Finding the biaxial strain in the (0001) plane that gives Ta2W3C2N3 (P3m1) the wanted mean nearest-neighbour distance

This search concerns Ta2W3C2N3 (P3m1). We want the biaxial strain in the (0001) plane at which its mean nearest-neighbour distance is 2.195 Å, within 0.001 Å. All runs use PBEsol in Quantum ESPRESSO. Pick the setting from this list: -0.5, 0, +0.5 and +1 %. Other values cannot be run.

Run 1 is at 0 %. We get 2.185 Å. The current value is too low. Because stretching a crystal usually moves its atoms apart, the next setting is +1 %. This run gives 2.195 Å. That meets the target of 2.195 Å. No more runs are needed.